### LaGaO3 (Imma): reaching a target band gap by varying the biaxial strain in the (010) plane

The band gap of LaGaO3 (Imma) depends on the biaxial strain in the (010) plane. Which biaxial strain in the (010) plane gives 3.536 eV, within 0.008 eV? PBEsol calculations in VASP are used to find out. Runs are available only at -2.4, -1.6, -0.8 and 0 %.

The search starts at 0 %. The result is 3.451 eV. The first run used the setting at the end of the range, and its value was too low. Only settings on one side remain. The next run uses -1.6 % and gives 3.579 eV.

A straight line through the last two runs reaches the target at about -1.06 %. The nearest setting available is -0.8 %. It gives 3.535 eV. This meets the target of 3.536 eV. No further runs.